The task: find, among 13 crystals of three elements, one with a band gap of 1.361 eV, to within 0.100 eV. Each candidate is calculated separately with PBEsol+D3(BJ) in GPAW. These calculations start from structures relaxed with r2SCAN+D3(BJ). Each candidate has a known mean atomic mass, as follows:

```
candidate	structure	mean atomic mass (u)
In2SeS	Pm	85.17
Al2TeSe	P-6m2	65.13
SbAsO4	P2_1/m	43.45
Sn4Se7S	Pm	88.31
SrPbH4	P4/nmm	49.81
GaInS2	P6_3mc	62.17
Ge4Se7S	Pm	72.95
H2Se6C7	P-1	37.33
GeSnO3	C2/m	47.87
Cu2SO4	Fddd	31.88
ZnH2O2	P-3m1	19.88
Sn2Te3S	Cm	108.71
ZnGeCl6	C2	43.84
```

Earlier results for crystals of three elements show that a higher mean atomic mass mostly goes with a smaller band gap. This guides the choice.

1. First candidate: H2Se6C7. Result: 0.780 eV.
2. Below the target. Next candidate: ZnH2O2, with a lower mean atomic mass of 19.88 u. Result: 2.464 eV.
3. From a straight line through the two most recent points, a mean atomic mass of about 31.31 u is expected to meet the target. Among those left, Cu2SO4 (31.88 u) is nearest, and its result is 1.352 eV.

This crystal meets the target of 1.361 eV. The search ends after three runs.